At what biaxial strain in the (001) plane does the in-plane stress of W3Mo2 (Fmmm) come to -12.49 GPa, within 1.00 GPa? Calculations with PBEsol in VASP 6.6.1 provide the answer. Only a fixed set of settings could be run, namely -2, -1, +1 and +2 %.

A first run at -1 % resulted in -5.60 GPa.

The last result was too high, and because more stretching needs more tensile stress, the following run used -2 %. It returned -11.83 GPa. Since this value lies within the tolerance, no further runs were needed, and the search took two runs in total.